A crystal with a volume per atom of 9.3 Å³, within 0.7 Å³, was searched for among 11 crystals of space group I-43d. To this end, the volume per atom was computed with VASP 6.6.1, using PBE, for one candidate at a time.

The following table gives the known mean atomic mass for each candidate.

```
candidate,mean atomic mass (u)
Sc4As3,57.80
Si3N4,20.04
B3As4,47.45
B3O4,13.78
Ta4H3,103.83
BeTe,68.31
Ga,69.72
Ta4Ge3,134.53
La3Te4,132.45
SiC,20.05
Sn4Se3,101.68
```

Among crystals of space group I-43d, a higher mean atomic mass has been found in earlier results to go mostly with a larger volume per atom, and the selection was guided accordingly.

Initially, B3As4 was calculated, and its volume per atom was found to be 15.6 Å³.

The result lay above the target. Accordingly, a candidate with a lower mean atomic mass was selected, namely B3O4 (13.78 u), which gave 6.6 Å³.

A straight line through the last two results put the target at a mean atomic mass of about 23.88 u. Of the candidates left, SiC came nearest, at 20.05 u, and gave 10.3 Å³.

Since the value exceeded the target, Si3N4, with a lower mean atomic mass of 20.04 u, was calculated next, yielding 9.8 Å³.

This crystal matches the target of 9.3 Å³ within the tolerance and was accordingly taken as the result of the search.